## Determination of the strain along [001] under uniaxial stress at which Cd4SiSnO8 (I-4) attains a target uniaxial stress

For Cd4SiSnO8 (I-4), the strain along [001] under uniaxial stress giving a uniaxial stress of 0.7 GPa, with a tolerance of 0.1 GPa, was searched for. The calculations were carried out at the PBE level using SIESTA. Only the settings -1.5, -0.75, +0.75 and +1.5 % can be used for the runs.

Initially, −1.5 % was used, and −0.8 GPa was obtained.

A value that is too low has been obtained up to this point. Since more stretching needs more tensile stress, the setting +0.75 % is selected next, and the result is 0.3 GPa.

Drawing a straight line through the last two points yields about +1.57 % for the target. The next run was therefore performed at +1.5 %, giving 0.7 GPa.

The value of 0.7 GPa at +1.5 % satisfies the target. The search was ended after three runs.